Screening of crystals that contain bismuth with respect to elastic constant C33

A crystal with an elastic constant C33 of 160.76 GPa, within 5.00 GPa, was searched for among 12 crystals that contain bismuth. To this end, the elastic constant C33 was computed with MACE 0.3.16, using MACE-MPA-0+D3(BJ), for one candidate at a time. Below, the formation energy known from earlier calculations is tabulated for each of the candidates.

```
candidate      structure  formation energy (eV/atom)
Ga2In2Bi3As          R3m                       0.028
Bi2Se3              R-3m                      −0.450
GaBi3O6               R3                      −1.533
ScBiSeO2            I4mm                      −2.097
SnPbBi2O6             R3                      −1.498
KBiS2               R-3m                      −0.948
Ba6Na2TaBiO12        R-3                      −2.624
Ba6Na2BiAsO12        R-3                      −2.365
Pb4BiSb3O14         R-3m                      −1.188
GeBiTe3            P-31m                      −0.157
Ca2ScBiO6            R-3                      −2.679
BiSbSe3              R3m                      −0.376
```

The choice of the next candidate was based on earlier results for crystals that contain bismuth, according to which a higher formation energy is mostly accompanied by a lower elastic constant C33.

A value of 112.17 GPa was obtained for the first candidate, ScBiSeO2.

As the value was too low, Ca2ScBiO6 was taken next because of its lower formation energy of −2.679 eV/atom. A value of 162.91 GPa was obtained.

Agreement within the tolerance was thereby obtained, and the search among the crystals was ended after two runs.